**Search over thickness of a film with (11-20) faces for a target mean nearest-neighbour distance of CoRh (R-3m)**

Goal: the thickness of a film with (11-20) faces at which the mean nearest-neighbour distance of CoRh (R-3m) reaches 2.5120 Å, within 0.0020 Å. Calculations use MACE-MPA-0 in MACE 0.3.16. The choice is limited to 3.9, 5.2, 6.5 and 7.8 Å. Runs at other settings are not possible.

First setting 5.2 Å. The value comes out as 2.4959 Å.

This is too low. One run does not show which way to go, so a second run is made at 3.9 Å. It gives 2.4781 Å.

Wrong direction. Next: 6.5 Å, on the opposite side. Result: 2.5108 Å.

The value is within the tolerance. The target was 2.5120 Å. Runs made: three runs.

Here are the runs, in the order in which they were done.

```
thickness (Å)  mean nearest-neighbour distance (Å)
5.2                                         2.4959
3.9                                         2.4781
6.5                                         2.5108
```